Which biaxial strain in the (001) plane brings the volume per atom of CuAg2Sn (P2_1/m) to a set value?

For CuAg2Sn (P2_1/m), find the biaxial strain in the (001) plane that gives a volume per atom of 17.51 Å³, to within 0.01 Å³. You compute each setting with PET-MAD-S 1.6 in UPET. You can run the calculation only at 0, +1, +2 and +3 %.

At +2 %, the first calculation yields 17.44 Å³. So far the result is too low. We know that stretching a crystal usually gives it more volume. This tells us which side to search, and the next run uses +3 %, which gives 17.50 Å³. That meets the target within the tolerance. The search ends here, after two runs.